For CuPd (CsCl type) we search for the pressure that gives a density of 11.68 g/cm³ within 0.05 g/cm³. Each run is an r2SCAN calculation in the unnamed plane-wave code. The setup allows runs at 0, 5, 10 and 20 GPa and at nothing in between.

The first run, at 0 GPa, gives 10.67 g/cm³. Our last value was too low, and since pressure raises the density, we know where to look next. The run at 5 GPa gives 10.96 g/cm³. The linear estimate from the two latest results is about 17.4 GPa. At 20 GPa, the nearest available setting, the result is 11.69 g/cm³. This is close enough to the target of 11.68 g/cm³, and the search stops after three runs.